## Adjusting share of Pb replaced by Al in Pb (fcc) until the density matches the target

I want to find the share of Pb replaced by Al at which the density of Pb (fcc) reaches 5.466 g/cm³, within 0.400 g/cm³, using PBE calculations in Quantum ESPRESSO. For this, I am restricted to runs at 0, 25, 50, 75 and 100 %.

I started at 0 % and got 10.786 g/cm³.

My starting point was already at the end of the range, and the result there was too high. That leaves only one direction to go, so the next run was 50 %, which gave 7.682 g/cm³.

The last two runs, joined by a straight line, point to about 86 %. The closest I can take is 75 %, which gives 5.553 g/cm³.

Close enough to 5.466 g/cm³. Search done.